Target: an effective electron mass of 0.154 mₑ, within 0.010 mₑ. Candidates: 11 crystals that contain tin. Each is calculated in turn with HSE06, using VASP 6.6.1.

Table: band gap for each candidate, from earlier calculations.

```json
[
  {"candidate": "Sn4TeSeS6 (R3m)", "band gap (eV)": 1.076},
  {"candidate": "Cu2HgSnSe4 (I-4)", "band gap (eV)": 0.428},
  {"candidate": "Si5SnN8 (Pm)", "band gap (eV)": 4.646},
  {"candidate": "ZnSnP2 (I-42d)", "band gap (eV)": 1.713},
  {"candidate": "Na2MgSnSe3S (Cm)", "band gap (eV)": 2.053},
  {"candidate": "Cd2SnPbP4 (I-4)", "band gap (eV)": 0.642},
  {"candidate": "Sn3N4 (P6_3/m)", "band gap (eV)": 1.490},
  {"candidate": "Sn4Se5S3 (Cm)", "band gap (eV)": 1.220},
  {"candidate": "SnSeS (Pc)", "band gap (eV)": 2.664},
  {"candidate": "Na2CdSnSe3S (Cm)", "band gap (eV)": 1.931},
  {"candidate": "ZrSnO4 (I4_1md)", "band gap (eV)": 4.109}
]
```

Earlier results for crystals that contain tin show that those with a larger band gap mostly have a larger effective electron mass. This guides the choice.

1. Starting with Cd2SnPbP4, the calculation gives 0.052 mₑ.
2. The result is below the target. A larger band gap is needed, so Sn3N4 (1.490 eV) comes next and gives 0.149 mₑ.

With this result the target 0.154 mₑ is met, and this crystal is the answer.